The question here is at which pressure the band gap of Si2SnCO8 (C2) reaches 2.918 eV, within 0.003 eV. Calculations with PBE in Quantum ESPRESSO 7.5 answer it. Keep in mind that we can only run the calculations at 0, 2, 4 and 6 GPa, so the answer has to be one of those settings.

A first run at 0 GPa gives 2.909 eV. Starting at an extreme setting has a useful consequence here: the value was too low, so every remaining candidate lies on the same side. The next run used 2 GPa and returned 2.916 eV. That is close enough to 2.918 eV, so no further runs were needed.